At which biaxial strain in the (0001) plane does the density of Hf2SiC (R-3m) reach 10.441 g/cm³, to within 0.020 g/cm³? Calculations with SevenNet-0 in SevenNet 0.13.0 can answer that. Runs are possible at -2, -1, 0, +1 and +2 %, and at no other settings.

The search opens at −2 %, with a result of 10.653 g/cm³. It is well established that stretching a crystal usually lowers its density. Given that the current value is too high, 0 % is the natural next choice, and it yields 10.449 g/cm³. This lands close enough to the target of 10.441 g/cm³, and the search stops there.